### Picking, from crystals of space group P-4m2 that contain germanium, a crystal with a chosen maximum zone-centre phonon frequency without LO shift

We are given 14 crystals of space group P-4m2 that contain germanium and need one with a maximum zone-centre phonon frequency without LO shift of 403.76 cm⁻¹, to within 20.00 cm⁻¹. Candidates are calculated one by one using r2SCAN in VASP 6.6.1. The mean nearest-neighbour distance of each candidate is known from earlier calculations and is listed in the table below.

\begin{tabular}{lr}
\hline
candidate & mean nearest-neighbour distance (Å) \\
\hline
SiGeSn2 & 2.620 \\
ZrSiGe2 & 2.490 \\
SiGe2Pb & 2.514 \\
Ge3Sn & 2.531 \\
Hf2NiPtGe2 & 2.555 \\
SiGe7 & 2.436 \\
GePb2C & 2.480 \\
Si3Ge & 2.371 \\
SiGe3 & 2.422 \\
TaSiGe2 & 2.442 \\
HfGeO4 & 1.931 \\
Si2GeC & 2.078 \\
Si7Ge & 2.362 \\
Ge3Pb & 2.560 \\
\hline
\end{tabular}

Since earlier results for crystals of space group P-4m2 that contain germanium show that a larger mean nearest-neighbour distance mostly comes with a lower maximum zone-centre phonon frequency without LO shift, the mean nearest-neighbour distance serves as a guide. To start, we take TaSiGe2, which gives 327.32 cm⁻¹. As the value falls short of the target, the next candidate should have a smaller mean nearest-neighbour distance. This is Si7Ge, at 2.362 Å, which gives 509.32 cm⁻¹. From a linear estimate, the target corresponds to a mean nearest-neighbour distance near 2.408 Å. The closest remaining crystal is SiGe3, at 2.422 Å, and its result is 404.80 cm⁻¹. That result matches the target of 403.76 cm⁻¹, and the search stops after three runs.